Out of 15 crystals that contain tungsten, we want the one with a density of states near the Fermi level of 0.480 states/eV per atom within 0.020 states/eV per atom. The density of states near the Fermi level comes from WC calculations in SIESTA 5.4.2, done candidate by candidate. Keep in mind that the geometries were taken from an r2SCAN relaxation done beforehand. For every candidate we already know the mean atomic mass. It is listed below.

```
candidate   structure  mean atomic mass (u)
NbWGe4           C2/m                    95
W3Mo       Cu3Au type                   162
TiAl6W           C2/m                    49
NbWCN            P3m1                    76
W2MoSi6          Fmmm                    70
W2SiC            R-3m                   102
NbW              Cmm2                   138
AgW3       Cu3Au type                   165
WMo              Cmm2                   140
Ta2VWN4          P3m1                    82
W2Ge3          I4/mmm                   117
TiAl2W5         P-4m2                   128
HfWSiC            R3m                   101
WSnTe4           P2/m                   135
Zr2W2C3           R3m                    84
```

For crystals that contain tungsten, earlier results show a density of states near the Fermi level that is mostly higher where the mean atomic mass is higher. We let this guide which candidate to try. We begin with AgW3 and obtain 0.558 states/eV per atom. That is too high, so next we take a crystal with a lower mean atomic mass: WMo, whose mean atomic mass is 140 u. It gives 0.568 states/eV per atom. The result for WMo moved away from the target, against the rule of thumb, so the mean atomic mass is not all that counts. We carry on with the search. To bring the value down we choose a lower mean atomic mass: WSnTe4 has 135 u and gives 0.541 states/eV per atom. The result is above the target. We move to a lower mean atomic mass and pick TiAl2W5 (128 u), which gives 0.483 states/eV per atom. That is within the tolerance, so this is the crystal we were looking for.